SevenNet-l3i5 calculations in SevenNet are run on 8 crystals that contain nitrogen, one at a time, until one shows an elastic constant C44 of 127.80 GPa within 3.00 GPa. The formation energy of every candidate is known from earlier calculations and listed below.

```
candidate	formation energy (eV/atom)
Nb3VCN3 (P3m1)	-0.79
Ta5MoN6 (P-31m)	-0.86
TiIn3N4 (Pm-3m)	-0.02
MgCdPb2N4 (I-4)	0.37
Zr2Hf2C3N (R-3m)	-1.18
TaNbN2 (P321)	-1.14
Ta2WN3 (R32)	-0.80
ZrHfTiN3 (I4mm)	-1.73
```

In earlier results on crystals that contain nitrogen, the elastic constant C44 was mostly lower for those with a higher formation energy. This trend guides the choice.

The first calculation, for Zr2Hf2C3N, gives an elastic constant C44 of 144.34 GPa. The result lies above the target. A crystal with a higher formation energy comes next, Ta5MoN6 (-0.86 eV/atom), and gives 132.00 GPa. A straight line through the two latest results reaches the target at a formation energy near -0.75 eV/atom. Nb3VCN3 has the closest formation energy of the remaining crystals, -0.79 eV/atom, and yields 103.35 GPa. To raise the value, the next choice has a lower formation energy: Ta2WN3, with -0.80 eV/atom, giving 126.32 GPa. This crystal is the match, and the search concludes.